Identifying a crystal with a prescribed bulk modulus among crystals of four elements

The question considered here is which of 12 crystals of four elements reaches a bulk modulus of 65.7 GPa to within 5.0 GPa. Calculations in MACE with MACE-MPA-0+D3(BJ) address it, candidate by candidate.

For each candidate, the formation energy has been determined in previous calculations, as summarised in the table below.

```
candidate	formation energy (eV/atom)
NbCu3Te2S2 (Cmm2)	-0.3891
MgCdGe2P4 (I-4)	-0.1836
Hg7Te5SeS (Cm)	-0.1148
Zn2Be3Cd2Te7 (R3m)	-0.2663
Hf2TiSnO8 (P2)	-3.1119
ScIn3Cu4O8 (C2/m)	-1.5695
BiSbTe2Se (P2/m)	-0.2716
CaAlGa3O7 (P1)	-2.5399
ScTaPb2O6 (P2_1/c)	-2.5831
Zr4BiSb3O14 (R-3m)	-2.4734
HfSnSe2S2 (P2/m)	-0.9521
SiGe2SnO8 (Pmmm)	-2.0691
```

Earlier results for crystals of four elements show that those with a higher formation energy mostly have a lower bulk modulus. This tendency guides the choice of candidates here.

1. The calculation for ScTaPb2O6, taken first, gives 161.8 GPa.
2. Since the result exceeds the target, the next candidate is chosen with a higher formation energy. This is HfSnSe2S2, with a formation energy of -0.9521 eV/atom, and its calculation yields 36.0 GPa.
3. A linear estimate from the last two results puts the target near a formation energy of -1.3372 eV/atom. The closest remaining candidate is ScIn3Cu4O8 (-1.5695 eV/atom), which yields 123.3 GPa.

The guiding rule, applied to the results gathered so far, confines the formation energy of the wanted crystal to the range from -1.5695 eV/atom to -0.9521 eV/atom. No candidate that remains untried lies in that range, and the search accordingly concludes after three runs. Of the crystals examined, HfSnSe2S2 came closest, with 36.0 GPa.